Search over biaxial strain in the (0001) plane for a specified volume per atom of AlInAsP (P3m1)

Using revPBE+D3(BJ) in CP2K, runs on AlInAsP (P3m1) are made at several values of biaxial strain in the (0001) plane until the volume per atom comes to 23.1 Å³, within 0.1 Å³. The accessible settings are limited to -2.4, -1.6, -0.8 and 0 %, and the answer is therefore confined to these values.

The first run, at 0 %, gave 23.7 Å³. The present result is too high, and because stretching a crystal usually gives it more volume, the appropriate side of the range is clear. The next run, at −0.8 %, returned 23.4 Å³. A straight line through the last two runs reaches the target at about −1.60 %. The nearest available setting, −1.6 %, gave 23.1 Å³. The result agrees with the target of 23.1 Å³ within the tolerance, so no further runs are needed. The search took three runs.